Using PET-MAD-S 1.6+D3(BJ) in UPET, we searched for the pressure giving a volume per atom of 16.390 Å³ for TaVO5 (I4mm), to within 0.030 Å³. Runs were possible only at 0, 2, 4 and 6 GPa.

We started at 0 GPa, which gave 16.831 Å³. The value was too high. Since pressure lowers the volume per atom, the next run used 2 GPa, which gave 16.599 Å³.

Following a straight line through the previous two runs to about 3.8 GPa, we ran at the nearest setting, 4 GPa, and obtained 16.378 Å³. That result lay close enough to the target of 16.390 Å³, so no further runs were made.

The following table records each run in the sequence in which it was performed.

```
pressure (GPa),volume per atom (Å³)
0,16.831
2,16.599
4,16.378
```